At which biaxial strain in the (100) plane does the strain normal to the plane of RbSn2PCl6 (P4/mmm) reach -0.4 %, within 0.1 %? This is determined by calculations with PBEsol in Quantum ESPRESSO 7.5. No settings other than -2.4, -1.2, +1.2 and +2.4 % were considered in the calculations.

The first run, at -1.2 %, gives 0.4 %.

The next run used +2.4 %, which gave -0.7 %. This setting was chosen on the side indicated by physics, since a crystal that is stretched in a plane usually gets thinner across it and the preceding value was too high.

The target is estimated at about +1.4 % by a straight line through the two latest runs. The nearest setting that can be used is +1.2 %, and it gives -0.4 %.

This value lies within the tolerance, so the search was concluded after three runs.